This page records a search among 11 crystals that contain gallium for an estimated Vickers hardness of 6.8 GPa, within 0.2 GPa. Each candidate is calculated in turn with PBEsol in the unnamed code.

Values of volume per atom, known for each candidate from previous calculations, are summarised in the following table.

```
candidate    structure  volume per atom (Å³)
Ga3AlN4           P3m1                 11.15
Al2Ga4AsP5        Pmm2                 20.62
AlGaIn2AsP3         Cm                 23.31
AlGaIn3As5          Cm                 25.85
AlGa4Sb5         I-4m2                 28.66
GaAlAs2           P3m1                 22.75
Ga6Sb2AsP3        P3m1                 23.23
GaIn6Sb7           R3m                 33.77
Al2Ga4As3P3         Pm                 21.43
Ga4AsP3           Amm2                 20.71
GaB2SbAs2         P3m1                 17.90
```

Earlier results for crystals that contain gallium show that those with a larger volume per atom mostly have a lower estimated Vickers hardness. This was used to guide the choice of candidates.

GaAlAs2 is calculated first, and its estimated Vickers hardness comes out as 6.0 GPa. The result is below the target. Ga4AsP3, whose volume per atom is smaller (20.71 Å³), is calculated next, and 7.6 GPa is obtained. Fitting a straight line to the last two results gives a volume per atom of about 21.73 Å³. So Al2Ga4As3P3 is next, at 21.43 Å³. Its result is 6.9 GPa. This crystal is therefore the one that was sought, and the search ends after three runs.